### GaIn2As3 (Cc): choosing the share of In replaced by Al to reach a target volume per atom

The target is a volume per atom of 26.170 Å³ for GaIn2As3 (Cc), with a tolerance of 0.200 Å³. We vary the share of In replaced by Al and calculate each setting with PBEsol in VASP. For this question the available settings are 0, 25, 50, 75 and 100 %. Intermediate values cannot be run.

The search begins at 75 %, with a result of 23.639 Å³. This is too low, and one run does not tell us which way to go, so a second run is made at 25 %. It gives 25.336 Å³. A straight line through the last two runs reaches the target at about 0 %. The nearest available setting is 0 %, which gives 26.270 Å³. With 26.270 Å³ at 0 %, the target is met after three runs.